We have been determining, by calculation with LDA in VASP, which biaxial strain in the (001) plane gives HfTiSi2 (Pmc2_1) a density of 7.46 g/cm³ to within 0.02 g/cm³. Only the settings 0, +1.5, +3 and +4.5 % were available for runs, and no values between them have been computed.

The first run, at +1.5 %, gave 7.51 g/cm³.

The value obtained so far was too high, and since stretching a crystal usually lowers its density, the search moved to +3 %, which gave 7.39 g/cm³.

The search ended without a setting that meets the tolerance. The target of 7.46 g/cm³ lies between the results for the neighbouring settings +1.5 % and +3 %, but neither comes close enough, and the nearer of the two is +1.5 % with 7.51 g/cm³. A straight line between the two results reaches the target at about +2.1 %.